I want the biaxial strain in the (0001) plane at which Ge3N4 (P31c) has an in-plane stress of 2.81 GPa, to within 0.70 GPa. The runs are PET-OMat-S calculations in UPET. I can only run the calculations at -2, -1, +1 and +2 %.

The first setting I try is +2 %. Result: 6.49 GPa. More stretching needs more tensile stress. With the current value too high, that points me to +1 %, and the run there gives 3.28 GPa. That is within the tolerance, so I stop here after two runs.